### Minimum optical phonon frequency across crystals of space group P4/mmm: a search for a target value

Which of 11 crystals of space group P4/mmm has a minimum optical phonon frequency of 54.62 cm⁻¹, within 3.00 cm⁻¹? We calculate the minimum optical phonon frequency candidate by candidate with HSE06 in the unnamed plane-wave code.

The following table gives the bulk modulus of the candidates, as obtained in earlier calculations.

```
candidate  bulk modulus (GPa)
NiPd2Sn                168.34
Ti2AlMo                148.39
Cu5Ag                  117.18
InSb2BrO4               82.93
InMo3                  176.45
NbAl5Co4               190.61
In4CoPd                 91.26
Al3NiCu2               137.42
Ta3In                  171.17
GaAu5P                 115.76
GaRh5P                 247.03
```

Earlier results indicate that, among crystals of space group P4/mmm, the minimum optical phonon frequency is mostly higher when the bulk modulus is higher. We let this guide the search.

For NbAl5Co4, the first candidate, we obtain a minimum optical phonon frequency of 102.53 cm⁻¹.

Since the result is too high, we go to a lower bulk modulus: Al3NiCu2, at 137.42 GPa, gives 118.69 cm⁻¹.

The rule of thumb fails for Al3NiCu2, so more than the bulk modulus matters here. We go on with the search. Since the result is too high, we go to a lower bulk modulus: InSb2BrO4, at 82.93 GPa, gives 52.96 cm⁻¹.

This crystal is the one the search looks for, and the search ends after three runs.